We sought, among 14 crystals of four elements, a crystal with a band gap of 2.58 eV to within 0.20 eV. Candidates were calculated one after another with rSCAN using VASP 6.6.1. All structures used here were relaxed beforehand with r2SCAN. The candidates and their previously known mean atomic mass are as follows.

| candidate | mean atomic mass (u) |
|---|---|
| LuNb2AlO8 (Cm) | 42.98 |
| Hf4NbC3N2 (Imm2) | 87.09 |
| SnBiSbTe4 (I-4m2) | 137.12 |
| GaIn2SbAs2 (Cm) | 95.16 |
| GaIn3Te2S2 (F222) | 91.69 |
| ZrSi2GeO8 (Cm) | 29.00 |
| ZrHf3C3O (Pmmm) | 84.84 |
| CdPbSeS (R3m) | 107.66 |
| Al8In2As5P5 (Cm) | 48.75 |
| ZrNb3CN3 (Amm2) | 53.00 |
| Ba2ZrTiO6 (P4/mmm) | 50.97 |
| HfSi2GeO8 (P3) | 36.27 |
| HfSi2CO8 (P3) | 31.22 |
| YNbCoAu (Amm2) | 109.43 |

For crystals of four elements, earlier results indicate that the band gap is mostly smaller where the mean atomic mass is higher. The search made use of this relation. For SnBiSbTe4, the first candidate, the calculation yields 0.00 eV. Since the result is too low, GaIn2SbAs2, whose mean atomic mass is lower at 95.16 u, was calculated next, giving 0.00 eV. As the result falls short of the target, we turned to a crystal with a lower mean atomic mass, namely ZrNb3CN3 (53.00 u), which yields 0.00 eV. To raise the result, we selected a crystal with a lower mean atomic mass: HfSi2CO8, at 31.22 u. Its calculation yields 5.37 eV. A straight line through the two most recent results meets the target at a mean atomic mass near 42.54 u. The nearest remaining candidate, LuNb2AlO8 with 42.98 u, gives 3.54 eV. Linear estimation from the two most recent results points to a mean atomic mass of about 49.15 u. Among the remaining crystals, Al8In2As5P5, with 48.75 u, is closest and gave 1.46 eV. With the target set at 2.58 eV, the search did not yield a matching crystal. The rule applied throughout, together with the results obtained, constrains the mean atomic mass of the wanted crystal to lie between 42.98 u and 48.75 u. None of the candidates not yet examined falls in this window, and the best approximation remains LuNb2AlO8, with 3.54 eV.